Among 9 crystals that contain antimony, a crystal with a Grüneisen parameter of 2.1, within 0.1, is sought. Candidates are calculated one after the other with PBEsol in VASP 6.6.1.

Earlier calculations provide the formation energy of every candidate, as shown below.

| candidate | structure | formation energy (eV/atom) |
|---|---|---|
| Al4Sb3As | P3m1 | -0.1571 |
| Mg4Cu4Sn3Sb | P-43m | -0.2322 |
| Al4Sb3P | P-43m | -0.1808 |
| Al2InSb3 | Imm2 | -0.0961 |
| PdSb | NiAs type | -0.4585 |
| LuPtSb | half-Heusler | -1.1789 |
| Ga2BSb3 | P3m1 | 0.1880 |
| KSnSb | P6_3mc | -0.3268 |
| GaInSb2 | P3m1 | -0.0641 |

In choosing candidates, use is made of earlier results for crystals that contain antimony, in which a smaller Grüneisen parameter was mostly found where the formation energy was higher.

A first calculation was made for Mg4Cu4Sn3Sb, giving 1.7.

To bring the result up, a candidate with a lower formation energy is needed. The next calculation is for PdSb, with a formation energy of -0.4585 eV/atom, and gives 2.1.

With this result, the crystal sought is identified, and the search is stopped.